Out of 12 crystals that contain boron, which one has an effective electron mass of 0.519 mₑ (within 0.030 mₑ)? To find out, we calculated the effective electron mass for the candidates one after the other, using LDA in CP2K. For the crystal structures we relied on a previous relaxation done with rev-vdW-DF2. Here are the minimum direct gaps of all the candidates, as found in earlier calculations.

```json
[
  {"candidate": "Al2GaBN4 (P3m1)", "minimum direct gap (eV)": 1.747},
  {"candidate": "AlBP2 (Pmm2)", "minimum direct gap (eV)": 0.761},
  {"candidate": "Al3B5As8 (Pmm2)", "minimum direct gap (eV)": 0.879},
  {"candidate": "B2SbN3 (P-3m1)", "minimum direct gap (eV)": 1.823},
  {"candidate": "AlBN2 (Pmmn)", "minimum direct gap (eV)": 3.704},
  {"candidate": "AlB5N6 (Amm2)", "minimum direct gap (eV)": 2.882},
  {"candidate": "Al3B5P8 (Pmm2)", "minimum direct gap (eV)": 0.955},
  {"candidate": "AlBN2 (Pmma)", "minimum direct gap (eV)": 2.760},
  {"candidate": "InB2N3 (Amm2)", "minimum direct gap (eV)": 0.318},
  {"candidate": "AlB5P2N4 (Cm)", "minimum direct gap (eV)": 1.321},
  {"candidate": "InBN2 (Pmmn)", "minimum direct gap (eV)": 0.592},
  {"candidate": "AlBCO (P3m1)", "minimum direct gap (eV)": 1.671}
]
```

Among crystals that contain boron, earlier results show that a larger effective electron mass is mostly found where the minimum direct gap is larger. This guided our choice.

The first candidate is AlBP2, and its effective electron mass comes out as 0.453 mₑ. This is lower than we want, so we went to Al3B5P8, whose minimum direct gap of 0.955 eV is larger. We get 0.278 mₑ. For Al3B5P8, the result moved away from the target, against the rule of thumb, so the minimum direct gap is not all that counts. We carried on with the search. Since the result lies below the target, I choose a candidate with a larger minimum direct gap. It is B2SbN3 (1.823 eV), and the result is 0.389 mₑ. A straight line through the last two results puts the target at a minimum direct gap of about 2.840 eV. Of the candidates left, AlB5N6 comes nearest (2.882 eV), and it gives 0.611 mₑ. Drawing a straight line through the two latest results, we expect the target near a minimum direct gap of 2.443 eV. The closest remaining candidate is AlBN2 (Pmma) at 2.760 eV, which gives 0.530 mₑ. So this is the crystal we were looking for.